This section determines, by PBEsol calculations in VASP 6.6.1, the strain along [0001] under uniaxial stress that brings the mean nearest-neighbour distance of Y2Zn17 (R-3m) to 2.5674 Å with a tolerance of 0.0020 Å. It should be borne in mind that the workflow permits runs at -1.2, 0, +1.2 and +2.4 % alone.

The search begins at 0 %, where the value is 2.5795 Å. It is known that stretching a crystal usually moves its atoms apart. With the present value too high, the search therefore moves to −1.2 %, which returns 2.5666 Å. That lies within tolerance of the target of 2.5674 Å, and the search stops after two runs.